## How I picked one of the crystals of space group I-42m for its transverse speed of sound

I wanted to find, among 12 crystals of space group I-42m, one with a transverse speed of sound of 1.8 km/s give or take 0.1 km/s. Each candidate was calculated in turn with PET-MAD-S 1.6 in UPET 0.3.1.

For each candidate, the volume per atom is known from earlier calculations and is shown below.

```
candidate   volume per atom (Å³)
Be2InCuS4                 17.538
Cu3AsS4                   18.165
TiTl2CdTe4                32.767
Mg2ZnCdS4                 22.448
MgCu2GeSe4                22.695
Be2GaCuS4                 16.449
Li2HgPbTe4                33.654
Zn2AlAgSe4                23.642
ScAlIn2N4                 13.897
Be2AlCuS4                 16.373
Al4Bi2SbP                 28.185
KMg2GaS4                  23.390
```

I chose the next candidate using a trend from earlier results: for crystals of space group I-42m, a larger volume per atom mostly means a lower transverse speed of sound.

For Be2AlCuS4, my first candidate, the transverse speed of sound is 4.0 km/s. With the value too high, the next candidate is TiTl2CdTe4, with a larger volume per atom (32.767 Å³). It yields 1.3 km/s. The straight line through the last two points hits the target around a volume per atom of 29.731 Å³. Al4Bi2SbP is closest among the rest, with 28.185 Å³, and gives 2.5 km/s. After three runs, I have to stop here without a match. Going by the results so far and the rule I used to choose candidates, the crystal I'm after should have a volume per atom between 28.185 Å³ and 32.767 Å³, but none of the candidates I haven't tried yet falls in that range. The closest I got was 1.3 km/s for TiTl2CdTe4.